At which biaxial strain in the (001) plane does the maximum zone-centre phonon frequency without LO shift of TaNb2VN4 (Pmm2) reach 621.22 cm⁻¹, within 2.00 cm⁻¹? We answer this with PBEsol calculations in VASP. The setting can take the values 0, +1, +2 and +3 %, and runs at intermediate settings are not possible.

The search begins at 0 %, which gives 660.33 cm⁻¹. Run one was made at the edge of the available settings. Its value was too high, which leaves settings on one side only. Setting +1 % comes next and gives 644.93 cm⁻¹. The straight line through the last two results meets the target at roughly +2.5 %. Running at the nearest setting, +3 %, gives 620.18 cm⁻¹. That meets the target of 621.22 cm⁻¹ within the tolerance. The search ends after three runs.